### Tuning KHS (Pmc2_1) to a wanted band gap by varying the share of K replaced by Na

At what share of K replaced by Na does KHS (Pmc2_1) reach a band gap of 4.23 eV, to within 0.01 eV? Calculations with HSE06 in Quantum ESPRESSO 7.5 can settle this. Before these calculations, the structures had been relaxed with a different method, PBEsol. For this one, runs can be done at 0, 25, 75 and 100 % and nowhere in between.

The run at 0 % is the starting point, and it yields 4.10 eV. Since the opening run sat at an extreme of the available settings and fell short, there is only one direction left to go. The next choice is therefore 75 %, which gives 4.17 eV. That step went the right way but not far enough, so the next run is further on, at 100 %. It gives 4.23 eV. That meets the target within the tolerance, and the search ends here.